## A screen of films that contain molybdenum by surface energy

Which of 13 films that contain molybdenum has a surface energy of 2.83 J/m², within 0.06 J/m²? The surface energy is calculated for one candidate at a time. The calculations use PBEsol in VASP 6.6.1.

The mean nearest-neighbour distance of every candidate is known from earlier calculations. Here they are.

| candidate | crystal structure | film | mean nearest-neighbour distance (Å) |
|---|---|---|---|
| HfMoSi(010) | Pnma | 6.9 Å | 2.5539 |
| AgMo(010) | P2_1/m | 12.3 Å | 2.5436 |
| Al4RuMo(010) | Cmmm | 8.5 Å | 2.5510 |
| Ni2MoSi3(11-20) | R3m | 3.7 Å | 2.2627 |
| Nb2Mo3(100) | C2/m | 19.4 Å | 2.6555 |
| WMoN2(100) | Imm2 | 5.7 Å | 2.0768 |
| Ta2WMo2(100) | C2/m | 6.5 Å | 2.6228 |
| WMo(110) | CsCl type | 11.1 Å | 2.6626 |
| W3Mo(010) | P2_1/m | 4.4 Å | 2.5791 |
| Ta2WMoSi8(010) | Cmm2 | 8.0 Å | 2.5299 |
| MoAs(11-20) | P6_3/mmc | 5.0 Å | 2.4488 |
| NbWMo(11-20) | P3m1 | 4.5 Å | 2.5734 |
| FeMo2(11-20) | CdI2 type | 6.5 Å | 2.5756 |

Earlier results cover films that contain molybdenum. In them, the surface energy is mostly higher where the mean nearest-neighbour distance is larger. This helps decide which candidate to try.

The search begins with Al4RuMo(010). The surface energy is 1.12 J/m².

This lies below the target. A larger mean nearest-neighbour distance should help. WMo(110) is taken next, with a mean nearest-neighbour distance of 2.6626 Å. The result is 3.36 J/m².

A straight line through the last two results puts the target at a mean nearest-neighbour distance of about 2.6362 Å. Among the crystals left, Ta2WMo2(100) comes nearest, at 2.6228 Å. It gives 3.40 J/m².

Ta2WMo2(100) shows the limits of the guide. Its result is further from the target. The mean nearest-neighbour distance does not explain everything. The search goes on. With the result above the target, HfMoSi(010) is calculated next, as its mean nearest-neighbour distance of 2.5539 Å is smaller. This yields 2.83 J/m².

That is close enough to 2.83 J/m². So this crystal is the answer. It took four runs.